**Screening crystals that contain sodium for a target minimum direct gap**

The aim is to find, among 11 crystals that contain sodium, a crystal whose minimum direct gap is 5.844 eV, to within 0.200 eV. Candidates are calculated one after the other using PBEsol in VASP 6.6.1. The formation energy of each candidate comes from earlier calculations and is collected in the following table.

| candidate | formation energy (eV/atom) |
|---|---|
| NaInF4 (R-3m) | −2.61 |
| Na3SbS4 (I-43m) | −0.78 |
| CsNaTa2O6 (Amm2) | −2.62 |
| Na2SO4 (Fddd) | −1.91 |
| NaMgF3 (cubic perovskite) | −3.22 |
| NaLiZrMoO6 (R3) | −2.49 |
| NaIn3P2Te2 (P-4m2) | −0.33 |
| NaLa3Au2O6 (C2/m) | −2.39 |
| CsNaGeF6 (F-43m) | −2.73 |
| BaNaNbSnO6 (F-43m) | −2.47 |
| Rb4KNaAu2O2 (P4/mmm) | −0.67 |

Earlier results for crystals that contain sodium show that those with a higher formation energy mostly have a smaller minimum direct gap, which helps guide the choice. The first crystal calculated is Na2SO4. Its minimum direct gap is 5.118 eV. The value falls short, so the search turns to NaLa3Au2O6, whose formation energy is lower at −2.39 eV/atom. Its result is 2.776 eV. Against the rule of thumb, NaLa3Au2O6 ends up further from the target. Clearly the formation energy is not the only thing that matters here, so the search continues. To bring the value up, a crystal with a lower formation energy is needed. NaMgF3, with a formation energy of −3.22 eV/atom, gives 6.462 eV. To bring the value down, a crystal with a higher formation energy is needed. CsNaGeF6, with a formation energy of −2.73 eV/atom, gives 5.840 eV. CsNaGeF6 meets the target with 5.840 eV, after four runs in all.